## Finding the biaxial strain in the (111) plane that gives LuH2 (fluorite) the wanted maximum zone-centre phonon frequency without LO shift

The task is to find out at which biaxial strain in the (111) plane the maximum zone-centre phonon frequency without LO shift of LuH2 (fluorite) equals 1232.61 cm⁻¹, within 2.00 cm⁻¹, using calculations with r2SCAN in VASP. Only the settings -1, -0.5, 0, +0.5 and +1 % can be used for the runs, so we have to pick from this list.

The calculation at -1 % comes first and gives 1247.62 cm⁻¹.

Here is what we know so far: the first run used the end of the range, and its value is too high. The remaining settings all lie on one side of it. Trying -0.5 % next, we get 1236.64 cm⁻¹.

The last step went the right way but not far enough, so we go further, to +0.5 %. This gives 1220.39 cm⁻¹.

The target is somewhere between the results at -0.5 % and +0.5 %. A run at 0 %, between them, gives 1225.60 cm⁻¹.

The settings -0.5 % and 0 % are neighbours, and the target of 1232.61 cm⁻¹ lies between their results, but neither result is within the tolerance. The closest is -0.5 %, with 1236.64 cm⁻¹. A straight line between the two results reaches the target at about -0.32 %.